The task is to find a crystal with an electronic permittivity of 3.498, within 0.200, among 10 crystals of space group C2/m that contain nitrogen. Calculations run one by one with r2SCAN in the unnamed plane-wave code.

The band gap of each candidate is known from earlier calculations. The table below lists them.

\begin{tabular}{lr}
\hline
candidate & band gap (eV) \\
\hline
Ta2ZnCd3N6 & 1.4 \\
MgZn2C3N6 & 2.9 \\
Y2C3N6 & 2.8 \\
ZnCd2C3N6 & 2.7 \\
GaAlN2 & 2.4 \\
ThCN & 1.7 \\
Mg2ZnC3N6 & 3.5 \\
TaZnCdN3 & 1.6 \\
InAlN2 & 2.0 \\
Zn2CdC3N6 & 2.6 \\
\hline
\end{tabular}

Among crystals of space group C2/m that contain nitrogen, a larger band gap mostly goes with a lower electronic permittivity. This is known from earlier results. The search uses it to pick candidates. Candidate 1 is ThCN. The calculated electronic permittivity is 6.550. The value is too high, so the search moves to a larger band gap. Zn2CdC3N6 has 2.6 eV, and its result is 4.382. By a straight line through the last two points, the target lies at a band gap of about 3.0 eV. The next pick is MgZn2C3N6 (2.9 eV), which gives 4.030. Linear estimate: band gap about 3.4 eV. Closest left: Mg2ZnC3N6, at 3.5 eV. Value: 3.601. This is the crystal the search was for. The search ends.